### Density of Mn2ZnCdTe4 (Cm) as a function of biaxial strain in the (001) plane

This search looks for the biaxial strain in the (001) plane that gives Mn2ZnCdTe4 (Cm) a density of 5.48 g/cm³, with a tolerance of 0.01 g/cm³. All runs use PBEsol in Quantum ESPRESSO. Runs are available only at -2, -1, 0, +1 and +2 %.

Starting at 0 % gives a value of 5.38 g/cm³.
So far the value was too low. The next setting, -2 %, lies on the side indicated by the fact that stretching a crystal usually lowers its density. Its result was 5.48 g/cm³.
This lies within the tolerance of the target, so the search ends.